This search looks for the biaxial strain in the (001) plane that brings the volume per atom of Ga2AsP (P-4m2) to 20.6 Å³, with a tolerance of 0.1 Å³, using PBEsol calculations run in VASP. The calculations are restricted to the following settings: -4.5, -3, -1.5 and 0 %.

A first calculation at 0 % gives a value of 21.3 Å³. With the value too high, the choice of the next setting follows from the fact that stretching a crystal usually gives it more volume. Accordingly, −1.5 % is tried next, and it yields 21.0 Å³. Drawing a straight line through the two most recent points gives roughly −3.5 % for the target. The closest setting we can use is −3 %, and it yields 20.6 Å³. The result is close enough to the target of 20.6 Å³, and the search stops after three runs.